Which of 12 crystals of space group Cm that contain sulfur has a shear modulus of 14 GPa, to within 1 GPa? Candidates are calculated one after another with MACE-MPA-0 in MACE 0.3.16. The volume per atom of each candidate is known from earlier calculations and is listed below.

```
candidate    volume per atom (Å³)
In6TeC3S2                  23.027
Zn5SeS4                    20.875
Cu4SeSO10                  12.958
Zr5Se3S                    21.951
Zn4Hg4Se3S5                24.775
Tl3AsSe2S                  31.163
CdCu2SnSe3S                24.404
ZnPb2Se2S                  29.059
BiSbTe2S                   33.920
Cd6SeS5                    26.932
GeSnS2                     23.236
Hg4Se3S                    30.068
```

Previous results for crystals of space group Cm that contain sulfur suggest that the shear modulus is mostly lower when the volume per atom is larger, and the candidates are chosen accordingly.

For the first candidate, Cu4SeSO10, the calculation yields 18 GPa.

Too high, so Zn5SeS4 is tried next, with a larger volume per atom of 20.875 Å³. Its result is 30 GPa.

The result for Zn5SeS4 runs against the expected trend, moving away from the target. The volume per atom therefore offers only partial guidance, and the search continues. With the value too high, Hg4Se3S is chosen next for its larger volume per atom of 30.068 Å³. The calculation returns 12 GPa.

Linear estimation from the two latest results points to a volume per atom near 29.047 Å³. The remaining candidate closest to this is ZnPb2Se2S (29.059 Å³), for which the result is 7 GPa.

The calculation for ZnPb2Se2S does not follow the rule of thumb, as the result moves away from the target. Other factors besides the volume per atom therefore play a part, and further candidates are examined. With the value too low, Zn4Hg4Se3S5 is chosen next for its smaller volume per atom of 24.775 Å³. The calculation returns 19 GPa.

The straight line defined by the last two results meets the target at a volume per atom of approximately 26.560 Å³. The next calculation is therefore for Cd6SeS5, whose volume per atom of 26.932 Å³ is the closest available, and it gives 15 GPa.

The result is within the tolerance, and the search ends with this crystal.